For YZr2Hf (Pmm2), the goal is a density of states near the Fermi level of 1.289 states/eV per atom within 0.010 states/eV per atom, and PBE calculations in VASP are used to find the share of Zr replaced by Ti that achieves it. Only the settings 0, 25, 50, 75 and 100 % were available for the calculations, and any answer must be drawn from them.

A first calculation at 25 % gives 1.161 states/eV per atom. Since the value is too low and one point gives no direction, we try 50 % next, which yields 1.233 states/eV per atom. Drawing a straight line through the last two results places the target near 69 %. The run at 75 %, the nearest possible setting, gives 1.288 states/eV per atom. That is close enough to the target of 1.289 states/eV per atom, and the search is complete after three runs.